Task: among 10 crystals that contain tungsten, find one with an elastic constant C11 of 234 GPa (tolerance 10 GPa). Method: PET-OMat-S, in UPET, one candidate per run.

Formation energy of the candidates, from earlier calculations:

```
candidate          formation energy (eV/atom)
Nb2W2CN (P4mm)                          -0.48
Al5AgWMo (P4/mmm)                       -0.07
W6Si2Ge (P-62m)                          0.11
WSi4C5 (R3m)                            -0.03
W2MoSi6 (I4/mmm)                        -0.38
TaW4N5 (P-6m2)                          -0.40
ZrW2N3 (P-3m1)                          -0.50
Al10CuW (R-3)                           -0.04
Ta2Nb2WSi5 (R-3m)                        0.01
Cr2W3N5 (P-6m2)                         -0.36
```

Among crystals that contain tungsten, a higher formation energy has mostly gone with a lower elastic constant C11 in earlier results. The choice of candidate follows this trend.

First, W2MoSi6. Result: 374 GPa. Too high. Next candidate, higher in formation energy: Al5AgWMo (-0.07 eV/atom), with 233 GPa. The result matches the target 234 GPa, so this is the crystal looked for. The search stops after two runs.